## Finding the pressure that gives ZrTiPd2Sn2 (P-4m2) the wanted lattice parameter a

We seek the pressure at which ZrTiPd2Sn2 (P-4m2) attains a lattice parameter a of 4.374 Å to within 0.004 Å, determining it through PET-MAD-S 1.6 calculations in UPET. Only the settings 0, 2, 4 and 6 GPa are accessible to the calculations, which restricts the comparison to these points.

A calculation at 6 GPa provides the starting value of 4.365 Å. The result so far was too low, and since pressure usually shortens the lattice parameters, the next run used 2 GPa, which gave 4.408 Å. Since the results at 2 GPa and 6 GPa bracket the target, 4 GPa, lying between them, is tried next and yields 4.386 Å. The target of 4.374 Å falls between the results for 4 GPa and 6 GPa, two neighbouring settings, and since neither is within the tolerance, the search concluded without a match. The closest result is that of 6 GPa, at 4.365 Å, while a straight line between the two points meets the target at about 5.1 GPa.